The target is a density of 6.13 g/cm³ for AlAgO2 (P6_3/mmc), to within 0.01 g/cm³. Runs with PBE+D3(BJ) in SIESTA 5.4.2 at different values of the biaxial strain in the (0001) plane are used to locate it. The calculations are restricted to the following settings: 0, +0.5, +1 and +1.5 %.

We begin at 0 %, which yields 6.18 g/cm³. Because stretching a crystal usually lowers its density, a result that is too high tells us which side of the range to try next. We therefore choose +0.5 % and obtain 6.13 g/cm³. The result is close enough to the target of 6.13 g/cm³, and the search stops after two runs.